Determination of the biaxial strain in the (001) plane at which Ti2Cd (I4/mmm) attains a target basal-plane phonon-limited resistivity at 300 K

The biaxial strain in the (001) plane at which the basal-plane phonon-limited resistivity at 300 K of Ti2Cd (I4/mmm) reaches 40.01 μΩ cm, within 0.60 μΩ cm, was sought by calculations at the PBEsol level with the unnamed plane-wave code. Only the settings -0.8, 0, +0.8 and +1.6 % can be used for the runs.

At −0.8 %, a value of 30.35 μΩ cm was obtained in the first run.

A value below the target was obtained in the first run, which used a setting at one end of the range. The search is therefore continued on the one remaining side, with +0.8 %. The result is 40.32 μΩ cm.

The tolerance is met, and the search is concluded with two runs in total.